The aim is to find, among 9 films with (010) faces, a crystal whose surface energy equals 1.205 J/m² to within 0.070 J/m². Candidates are evaluated successively by SevenNet-l3i5+D3(BJ) calculations with SevenNet.

The following table gives the mean nearest-neighbour distance of the candidates, taken from previous calculations.

| candidate | crystal structure | film | mean nearest-neighbour distance (Å) |
|---|---|---|---|
| ZrHfO4(010) | Pc | 15.1 Å | 2.08 |
| ZnCd3Te4(010) | Cm | 9.0 Å | 2.72 |
| Os2P2NCl(010) | Pc | 16.8 Å | 2.05 |
| Zn2SeS(010) | Pmc2_1 | 13.4 Å | 2.35 |
| ZrO2(010) | Pca2_1 | 5.1 Å | 2.03 |
| Mg2ZnHgSe4(010) | Cm | 8.4 Å | 2.49 |
| Ga3AlN4(010) | Cm | 8.0 Å | 1.88 |
| CdPdO3(010) | Cc | 21.3 Å | 2.00 |
| Sb4Te3Se3(010) | C2/m | 6.2 Å | 2.74 |

Among films with (010) faces, previous calculations indicate that a larger mean nearest-neighbour distance generally accompanies a lower surface energy, and the selection is made accordingly.

We begin with ZnCd3Te4(010), for which the surface energy comes out as 0.315 J/m².

The result being too low, the search proceeds to Zn2SeS(010), whose mean nearest-neighbour distance of 2.35 Å is smaller. It returns 0.561 J/m².

With the result too low, ZrHfO4(010) is selected for its smaller mean nearest-neighbour distance (2.08 Å). Its calculated value is 2.034 J/m².

The search thus closes without a result. Within the framework of the guiding rule, the results indicate that the wanted crystal should have a mean nearest-neighbour distance from 2.08 Å to 2.35 Å, a range that contains none of the untried candidates. The closest result, obtained for Zn2SeS(010), was 0.561 J/m².